**Tuning the transverse strain of CdSe (zinc blende) by strain along [110] under uniaxial stress**

This search varies the strain along [110] under uniaxial stress for CdSe (zinc blende). The target is a transverse strain of 0.19 %, give or take 0.04 %. The calculations use LDA in Quantum ESPRESSO. We can run at -1, -0.5, +0.5 and +1 %. No other settings are possible.

A run at +1 % comes first. It gives -0.37 %.

So far the result is too low. Since a crystal that is stretched in one direction usually shrinks across it, the next run uses -0.5 %. The result is 0.18 %.

The tolerance is met, so the search ends. It took two runs in total.